We have been working through 12 crystals that contain barium to find one with a shear modulus of 33.97 GPa, within 3.00 GPa, by calculating the shear modulus of each candidate in turn with MACE-MPA-0 in MACE. For each of the candidates, the volume per atom is available from previous calculations, as shown below.

| candidate | volume per atom (Å³) |
|---|---|
| Ba4HfTi2SnO12 (I4/mmm) | 13.9 |
| BaSrNb2O6 (Fm-3m) | 13.9 |
| Ba2ZrRuO6 (C2/m) | 14.7 |
| BaSnTe2 (R-3m) | 38.4 |
| Ba3HfSn2O9 (Cmmm) | 14.7 |
| Ba2ZrSnO6 (Fm-3m) | 15.0 |
| Ba4CaSn5O15 (P4/mmm) | 14.4 |
| BaAu2PbO4 (C2/m) | 20.1 |
| BaSrCd2As4O14 (P1) | 15.0 |
| Ba4PbO5 (I4/m) | 21.2 |
| BaSrCuO3 (Pmmn) | 16.2 |
| Ba2TlRuO6 (Fm-3m) | 15.2 |

For crystals that contain barium, previous results indicate that the shear modulus tends to be lower where the volume per atom is larger, and the choice of the next candidate followed this trend. The search opened with BaSnTe2, which gave 18.79 GPa. Since the value lay below the target, the next candidate was Ba4PbO5, which has a smaller volume per atom of 21.2 Å³, and its calculation returned 34.09 GPa. The search therefore stopped with this crystal as the one being looked for.